The runs below search 10 crystals that contain aluminium for one whose effective hole mass is 1.0 mₑ, allowing 0.1 mₑ either way. Each run covers one candidate and uses MS2 in GPAW. The crystal structures had been relaxed with r2SCAN before these calculations were made. The following table collects the minimum direct gap of the candidates, as found in earlier calculations.

```
candidate  structure  minimum direct gap (eV)
Al2SbP          P3m1                     0.85
CaHfAl2O6     P4/mmm                     3.11
BaHfAl2O6     P4/mmm                     2.71
AlIn2As3          Pm                     0.67
Ga3AlN4           Cm                     2.57
AlPO4            I-4                     6.28
AlB2SbP2        P3m1                     1.20
LuAlGa2O6         R3                     3.56
AlGa3P4           Cm                     2.23
Al4AsP3           Pm                     2.20
```

Among crystals that contain aluminium, earlier results suggest that a larger minimum direct gap mostly goes with a larger effective hole mass. The search uses this to choose the next candidate. The search starts with AlGa3P4, whose effective hole mass turns out to be 0.3 mₑ. That is below the target. The next candidate therefore has a larger minimum direct gap: CaHfAl2O6, at 3.11 eV, which gives 0.8 mₑ. A linear estimate from the last two results places the target near a minimum direct gap of 3.46 eV. The closest remaining candidate is LuAlGa2O6, at 3.56 eV. It gives 2.1 mₑ. This search did not find a matching crystal in three runs. Its results, read together with the search rule, place the wanted minimum direct gap between 3.11 eV and 3.56 eV. No untried candidate has a minimum direct gap within those bounds. The closest value obtained was 0.8 mₑ, for CaHfAl2O6.